## Screening crystals that contain rubidium for a crystal with a given longitudinal speed of sound

We screen 13 crystals that contain rubidium for a longitudinal speed of sound of 3.373 km/s, allowing 0.070 km/s, with sequential MACE-MPA-0+D3(BJ) calculations in MACE.

We list the known mean atomic mass of the candidates below.

| candidate | structure | mean atomic mass (u) |
|---|---|---|
| CsRb3As4O8 | Pm | 51.06 |
| CsRbSnBr6 | F-43m | 90.72 |
| CsRbAs2O4 | Pmc2_1 | 54.03 |
| CsRbMnHgF6 | P4_2/mmc | 58.79 |
| RbLiTa2O6 | Fm-3m | 55.03 |
| Rb3AuO2 | R-3c | 80.90 |
| CsRbMnF6 | F-43m | 43.03 |
| RbPbI3 | cubic perovskite | 134.67 |
| Cs3RbAs4O8 | Pm | 56.99 |
| RbKSn2O3 | R-3m | 58.57 |
| RbF | rock salt | 52.23 |
| Rb2KNaS6 | Cm | 42.54 |
| CsRbO2 | Pmmm | 62.59 |

The choice of candidates follows a trend seen in earlier results for crystals that contain rubidium. In these, a higher mean atomic mass usually comes with a lower longitudinal speed of sound. RbLiTa2O6 comes first, with a calculated longitudinal speed of sound of 6.936 km/s. This is too high, so we turn to a crystal with a higher mean atomic mass: RbPbI3, with a mean atomic mass of 134.67 u, gives 2.423 km/s. To bring the value up, we move to Rb3AuO2, which has a lower mean atomic mass (80.90 u). Its result is 2.777 km/s. Since the result is too low, the next candidate has a lower mean atomic mass. CsRbO2 (62.59 u) gives 2.790 km/s. This is too low, so we turn to a crystal with a lower mean atomic mass: RbKSn2O3, with a mean atomic mass of 58.57 u, gives 3.419 km/s. RbKSn2O3 meets the target with 3.419 km/s, after five runs.